For MgO (rock salt), the strain along [111] under uniaxial stress is sought at which the band gap equals 4.55 eV to within 0.01 eV. The calculations use PBEsol in VASP. The runs are restricted to the settings 0, +0.5, +1 and +1.5 %. Intermediate values cannot be computed.

A first run is made at +0.5 %. It gives 4.60 eV. The value is too high, but a single run does not indicate the direction. A second run at 0 % gives 4.65 eV.

From a straight line through the last two points, about +1.00 % is expected to meet the target. The nearest setting is +1 %, and it gives 4.55 eV. This value meets the tolerance, and no further runs are needed.

For reference, the runs are collected in the following table in the order carried out.

| strain (%) | band gap (eV) |
|---|---|
| 0.5 | 4.60 |
| 0 | 4.65 |
| 1 | 4.55 |